**Screening crystals of four elements for a target Debye temperature**

The task is to find which of 16 crystals of four elements has a Debye temperature of 344.57 K, within 20.00 K. We shall calculate the Debye temperature with SevenNet-l3i5 in SevenNet 0.13.0, taking one candidate after another. From earlier calculations we already know the mean nearest-neighbour distance of each candidate:

\begin{tabular}{lrr}
\hline
candidate & structure & mean nearest-neighbour distance (Å) \\
\hline
MgPbTeSe & R3m & 2.95 \\
CoNi2PtSi4 & Pm & 2.30 \\
Ba2SrNb3O9 & Cmmm & 2.23 \\
HfTi2VO8 & P-1 & 1.97 \\
Hf5SN5O & Cm & 2.20 \\
Sc2CoMoO6 & C2/m & 1.98 \\
ZrHfTiN3 & P3m1 & 2.21 \\
Cs2AlGaS4 & C2 & 2.64 \\
Sr2SiGeO6 & Pmma & 2.02 \\
K8NbGaO8 & C2/m & 2.23 \\
MgCdSn2O6 & R3 & 2.09 \\
Zn2GaAgS4 & Pmn2\_1 & 2.35 \\
ZnCd5SeS5 & P2 & 2.50 \\
CoNi2IrSi8 & P2/m & 2.33 \\
In4TeSeO4 & Cmmm & 2.41 \\
Hf2GeSnO8 & P2 & 1.97 \\
\hline
\end{tabular}

Earlier results for crystals of four elements show that those with a larger mean nearest-neighbour distance mostly have a lower Debye temperature. We use this to guide our choice. We begin with Ba2SrNb3O9, which gives a Debye temperature of 478.07 K. That is too high, so we pick a crystal with a larger mean nearest-neighbour distance: In4TeSeO4, whose mean nearest-neighbour distance is 2.41 Å. It gives 180.37 K. The last two results define a straight line that reaches the target at a mean nearest-neighbour distance of about 2.31 Å. CoNi2PtSi4, with 2.30 Å, is the closest of the remaining crystals, and it gives 362.71 K. That is close enough to the target of 344.57 K, so the search ends with this crystal.